We sought the pressure at which Al2Cu (I4/mcm) had a lattice parameter a of 5.9075 Å, within 0.0070 Å, and answered the question with LDA in SIESTA 5.4.2. Only the settings 0, 3, 6 and 9 GPa were open to calculation.

The first run, at 0 GPa, gave 5.9501 Å.

The value obtained so far was too high. Since pressure usually shortens the lattice parameters, the next run used 3 GPa, which gave 5.9029 Å.

This result met the target of 5.9075 Å within the tolerance, which ended the search after two runs.